A target band gap among crystals that contain gallium

Search among 13 crystals that contain gallium for a band gap of 0.50 eV, within 0.06 eV. Each candidate is calculated separately with TPSS, using VASP. The geometries come from an earlier relaxation with PBEsol. The following table lists the mean atomic mass of the candidates, which is known beforehand.

```
candidate,structure,mean atomic mass (u)
ScGaN2,C2/m,36
GaInAsP,Pmm2,73
GaNi3Ag3Bi,Pmm2,97
InGaZnO4,R3m,45
Ga3AsN2,P3m1,52
Al2GaAs3,I-4m2,58
GaIn2Sb2As,Imm2,103
GaInSbP,Pmm2,84
AlGaAsN,Pm,46
Ga4In3P7,R3m,60
YAl2GaN4,P-42m,34
Sc2GaN3,P-3m1,34
Ga2InN3,Cmc2_1,49
```

For crystals that contain gallium, earlier results indicate that the band gap is mostly smaller where the mean atomic mass is higher. The choice of candidates follows this trend. First candidate: GaIn2Sb2As, with 0.00 eV. The last result is too low, so the next candidate has a lower mean atomic mass: GaNi3Ag3Bi, with 97 u. It gives 0.00 eV. Since the value is below the target, we move to a lower mean atomic mass and take GaInSbP, whose mean atomic mass is 84 u. The result is 0.00 eV. The value is below the target. The next candidate, GaInAsP, has a lower mean atomic mass of 73 u and yields 0.46 eV. The tolerance is met, and the search ends with this crystal.